# Biaxial strain in the (0001) plane and the strain normal to the plane of Al10WMo (P312)

The task is to find the biaxial strain in the (0001) plane that brings the strain normal to the plane of Al10WMo (P312) to 0.45 %. A deviation of up to 0.09 % is accepted. We use PBEsol in GPAW. We can compute results at -2, -1, +1 and +2 %, and at no other setting.

At -2 %, the first run yields 0.87 %.

A value that is too high calls for a change of setting. Since a crystal that is stretched in a plane usually gets thinner across it, the change went toward +1 %. This gave -0.43 %.

Drawing a straight line through the last two results gives about -1.0 %. The run at -1 %, the nearest setting, yields 0.43 %.

This is within the tolerance, and the search ends.